This search aimed to find the thickness of a film with (110) faces that brings the ionisation energy of In2PN (Pmc2_1) to 5.080 eV, within 0.006 eV. All runs used WC in SIESTA 5.4.2. Structure relaxation had been done in advance, with PBEsol. Runs were only possible at 6.6, 10, 13.3 and 16.6 Å.

Starting at 6.6 Å, we obtained 5.171 eV.

After the first run at the end of the range gave too high a value, the only settings left were on one side of it. We ran 13.3 Å next. The result was 5.081 eV. This was close enough to 5.080 eV, which ended the search after two runs.